We search for the biaxial strain in the (0001) plane at which the volume per atom of Cs2HfTiBr6 (P-3m1) reaches 29.3 Å³ within 0.1 Å³, computing each run with PBEsol in GPAW. Runs are possible only at -3, -2, -1 and 0 %, and the search therefore stays within this set.

At 0 %, the first calculation yields 30.7 Å³. So far the value is too high. We know that stretching a crystal usually gives it more volume. The next run therefore uses -1 % and returns 30.2 Å³. The last two runs define a line that meets the target at roughly -2.8 %. We take the nearest setting, -3 %, and get 29.3 Å³. That meets the tolerance, so no further run is needed.